### Screening crystals that contain oxygen by density

Using CHGNet 0.3.0+D3(BJ) in the chgnet package, I calculate the density of one candidate at a time until one of 10 crystals that contain oxygen reaches 7.078 g/cm³, within 0.200 g/cm³. For every candidate I already know the mean atomic mass, as the following table shows.

| candidate | structure | mean atomic mass (u) |
|---|---|---|
| ZrHfSi2O8 | Pm | 37.8 |
| BaSrTi2O6 | Amm2 | 41.7 |
| Ca2ScPO6 | I4/m | 25.2 |
| BaSnO3 | cubic perovskite | 60.8 |
| Ba2TiSnO6 | Pmm2 | 53.7 |
| Ba3Ti2SnO9 | Cmmm | 51.4 |
| Ca2SnO4 | Pbam | 37.6 |
| KMgNiIO6 | P312 | 34.5 |
| TaBiO4 | I4_1/amd | 75.7 |
| ZrSnPb2O6 | R3m | 72.0 |

I choose the next candidate using a trend from earlier results: in crystals that contain oxygen, a higher mean atomic mass mostly comes with a higher density.

1. I start with ZrSnPb2O6, whose density comes out as 8.285 g/cm³.
2. The result lies above the target. Next I take BaSnO3, with a lower mean atomic mass of 60.8 u, and obtain 7.008 g/cm³.

This crystal meets the requirement, so no further candidates need to be checked.